### Locating a target volume per atom within crystals of three elements

Among 16 crystals of three elements, a crystal with a volume per atom of 11.63 Å³ (tolerance 0.70 Å³) is sought. Each candidate is calculated separately with PBE in VASP.

The following table gives the mean atomic mass of every candidate, which is available in advance.

```
candidate  structure  mean atomic mass (u)
CuAuO           Cmme                  92.2
NbMn2Al      Heusler                  57.4
GaAlN2      I4_1/amd                  31.2
Sr3SbN         Pm-3m                  79.7
Cr6W6B         Fd-3m                 109.7
SiPbBi2         P3m1                 163.3
CoWAs8         P-31c                  84.2
LaAuSi        I4_1md                 121.3
Fe8Ni4P5        I4/m                  49.2
CaMgO2        P4/mmm                  24.1
AlCuRh2         Pmm2                  74.1
Zn3Co8Au2      I-43m                  81.7
SrFeGe          Cmcm                  72.0
In2CoNi       P4/mmm                  86.8
CaAl2C2         P2/m                  23.6
Mg2ZnPd      Heusler                  55.1
```

Earlier results for crystals of three elements show that those with a higher mean atomic mass mostly have a larger volume per atom. This guides the choice of candidates.

Starting with SiPbBi2, the calculation yields a volume per atom of 29.92 Å³.

To lower the result, Mg2ZnPd is chosen, whose mean atomic mass is lower (55.1 u). Its value is 16.84 Å³.

Since the value exceeds the target, the search moves to a lower mean atomic mass. CaMgO2, at 24.1 u, gives 12.11 Å³.

This is the crystal that was looked for. No further candidates are examined.